Our question concerns ZrSi2 (Cmcm): which thickness of a film with (001) faces yields a work function of 4.395 eV within 0.008 eV? We proceed by running PBEsol calculations in Quantum ESPRESSO. Since calculations could be done at 3.7, 5.5, 7.3 and 9.1 Å only, the question must be answered among these values.

Starting at 7.3 Å, we find 4.330 eV. The value is below the target. With only one point we cannot tell the direction, so we try 3.7 Å as well, which gives 4.228 eV. Since the result moved away from the target, we switch to 9.1 Å on the other side and find 4.391 eV. We stop here, since 4.391 eV at 9.1 Å lies within the tolerance. This took three runs.

The following table summarises each run in turn, from first to last.

| thickness (Å) | work function (eV) |
|---|---|
| 7.3 | 4.330 |
| 3.7 | 4.228 |
| 9.1 | 4.391 |